Searching crystals that contain lanthanum for a wanted density of states near the Fermi level

To find which of 13 crystals that contain lanthanum has a density of states near the Fermi level of 1.277 states/eV per atom, within 0.030 states/eV per atom, we run PBEsol calculations in the unnamed plane-wave code on one candidate at a time.

Each candidate's mean nearest-neighbour distance is known from earlier calculations and is shown below.

| candidate | mean nearest-neighbour distance (Å) |
|---|---|
| LaZnAuAs2 (P3m1) | 2.6504 |
| LaGa2 (P6/mmm) | 2.7445 |
| La6MgGa (P4/mmm) | 3.4296 |
| La2ScRuO6 (P4/mmm) | 2.1378 |
| LaAl2Sb2 (P-3m1) | 2.8468 |
| LaS (rock salt) | 2.9028 |
| LaCuPO (P4/nmm) | 2.3383 |
| LaMg3 (Fm-3m) | 3.2163 |
| Ba3LaAs2 (Immm) | 3.2584 |
| LaInCu2 (Heusler) | 2.9336 |
| LaAl2Ga2 (P-3m1) | 2.6690 |
| LaP (rock salt) | 2.9893 |
| LaAl2PbO6 (R32) | 2.0030 |

Earlier results show a rule for crystals that contain lanthanum: if the mean nearest-neighbour distance is larger, the density of states near the Fermi level is mostly higher too. The choice follows this rule. First comes LaMg3: 0.526 states/eV per atom. This lies below the target. A crystal with a larger mean nearest-neighbour distance comes next, namely La6MgGa (3.4296 Å), and the result is 1.282 states/eV per atom. This crystal meets the target within the tolerance, and the search ends after two runs.